Calculations with CHGNet 0.3.0 in the chgnet package are used to search 10 films with (10-10) faces for one whose surface energy comes to 0.4 J/m², allowing a deviation of 0.1 J/m², with one candidate calculated at a time. For each of the candidates, the mean nearest-neighbour distance is known from previous calculations, as summarised in the table that follows.

<table>
<tr><th>candidate</th><th>crystal structure</th><th>film</th><th>mean nearest-neighbour distance (Å)</th></tr>
<tr><td>Cd6TeSe2S3(10-10)</td><td>P31m</td><td>6.5 Å</td><td>2.5568</td></tr>
<tr><td>Co2PdSi6(10-10)</td><td>P-3m1</td><td>6.5 Å</td><td>2.3013</td></tr>
<tr><td>TiCoSi(10-10)</td><td>P-62m</td><td>20.6 Å</td><td>2.4067</td></tr>
<tr><td>MnPdTe2(10-10)</td><td>P-3m1</td><td>3.6 Å</td><td>2.7434</td></tr>
<tr><td>Zn(10-10)</td><td>hcp</td><td>9.1 Å</td><td>2.6627</td></tr>
<tr><td>MgZnSe2(10-10)</td><td>P6_3mc</td><td>3.6 Å</td><td>2.4343</td></tr>
<tr><td>ZrN(10-10)</td><td>NiAs type</td><td>5.5 Å</td><td>2.2380</td></tr>
<tr><td>FeGe(10-10)</td><td>P6/mmm</td><td>14.3 Å</td><td>2.4158</td></tr>
<tr><td>NiTe(10-10)</td><td>NiAs type</td><td>13.8 Å</td><td>2.6079</td></tr>
<tr><td>NbN(10-10)</td><td>NiAs type</td><td>10.2 Å</td><td>2.1747</td></tr>
</table>

Earlier results for films with (10-10) faces show that those with a larger mean nearest-neighbour distance mostly have a lower surface energy, and this trend guides the choice of candidates. The first crystal calculated is MnPdTe2(10-10), which gives 0.2 J/m². Since this is too low, a crystal with a smaller mean nearest-neighbour distance is taken next: Zn(10-10), with a mean nearest-neighbour distance of 2.6627 Å, which gives 0.4 J/m². It follows that this is the crystal being looked for, found after two runs.